# Choosing from films with (001) faces that contain arsenic on the basis of surface energy

This entry seeks a crystal with a surface energy of 0.74 J/m², within 0.05 J/m², among 14 films with (001) faces that contain arsenic. Each candidate is calculated in turn with SevenNet-0, using SevenNet 0.13.0.

The following table gives, for each candidate, the mean nearest-neighbour distance as found in earlier calculations.

| candidate | crystal structure | film | mean nearest-neighbour distance (Å) |
|---|---|---|---|
| LuNi4As2(001) | P4_2/mnm | 5.6 Å | 2.4129 |
| MnGaFeAs(001) | P2_1 | 4.7 Å | 2.4230 |
| FeAs4(001) | C2/c | 14.8 Å | 2.3004 |
| IrAs2(001) | P2_1/c | 11.4 Å | 2.4399 |
| LiCoAs(001) | P4/nmm | 18.2 Å | 2.4424 |
| CoNiAs2(001) | Pnnm | 12.7 Å | 2.3396 |
| Al2GaAs3(001) | Immm | 16.8 Å | 2.5770 |
| ZrNi4As2(001) | P4_2/mnm | 9.3 Å | 2.4154 |
| LaAs(001) | rock salt | 9.3 Å | 3.0381 |
| SnAs(001) | rock salt | 14.3 Å | 2.8148 |
| Na2CdFeAs2(001) | P-4m2 | 21.6 Å | 2.8108 |
| Mg2CuAgAs2(001) | P-4m2 | 19.9 Å | 2.7275 |
| Ca3AsN(001) | Pnma | 10.0 Å | 2.4859 |
| BiAsO4(001) | I4_1/a | 8.7 Å | 1.8460 |

Among films with (001) faces that contain arsenic, a larger mean nearest-neighbour distance has mostly gone with a lower surface energy in earlier results, and the choice is guided by this. The search begins with ZrNi4As2(001), which gives 1.32 J/m². The result exceeds the target. The next candidate is therefore SnAs(001), whose mean nearest-neighbour distance is larger at 2.8148 Å, and it yields 0.19 J/m². A straight line through the last two results puts the target at a mean nearest-neighbour distance of about 2.6204 Å. Of the candidates left, Al2GaAs3(001) comes nearest (2.5770 Å), and it gives 0.40 J/m². The value lies below the target, so MnGaFeAs(001), whose mean nearest-neighbour distance of 2.4230 Å is smaller, is calculated next, giving 0.76 J/m². As the value meets the target of 0.74 J/m² within the tolerance, the search ends with this crystal.